This search covers 13 crystals of space group I4mm that contain sulfur. The goal is a density of states near the Fermi level of 0.55 states/eV per atom within 0.02 states/eV per atom, and we calculate candidates one at a time using PBEsol in VASP. Below is the mean nearest-neighbour distance of each candidate, as found in earlier calculations.

| candidate | mean nearest-neighbour distance (Å) |
|---|---|
| CdSnPbS3 | 2.649 |
| Zn5TeSe2S2 | 2.421 |
| Cd5TeSe2S2 | 2.696 |
| TaSbS5 | 2.352 |
| Cd4PbSe2S3 | 2.679 |
| Ni6SiS2 | 2.249 |
| WSnS5 | 2.314 |
| TaNbS5 | 2.311 |
| TaVS5 | 2.210 |
| Cd3TeSeS | 2.693 |
| VMoS5 | 2.190 |
| LaYCuS4 | 2.483 |
| CdSn4Te3S2 | 2.868 |

For crystals of space group I4mm that contain sulfur, earlier calculations suggest that the mean nearest-neighbour distance and the density of states near the Fermi level tend to move in opposite directions: a larger mean nearest-neighbour distance mostly means a lower density of states near the Fermi level. That guides which candidate to try.

1. To start, we calculate CdSn4Te3S2 and get 0.20 states/eV per atom.
2. That is too low, so a crystal with a smaller mean nearest-neighbour distance is next: LaYCuS4, whose mean nearest-neighbour distance is 2.483 Å. It gives 0.16 states/eV per atom.
3. This time the rule of thumb did not hold: LaYCuS4 took us further from the target. So the mean nearest-neighbour distance is not all that matters here. The search goes on. Since the value is too low, the search moves to a smaller mean nearest-neighbour distance: VMoS5 (2.190 Å), giving 0.63 states/eV per atom.
4. The linear estimate from the last two results is a mean nearest-neighbour distance of about 2.240 Å. We take Ni6SiS2, at 2.249 Å the nearest one left, and get 0.56 states/eV per atom.

That matches the target of 0.55 states/eV per atom, and the search ends after four runs.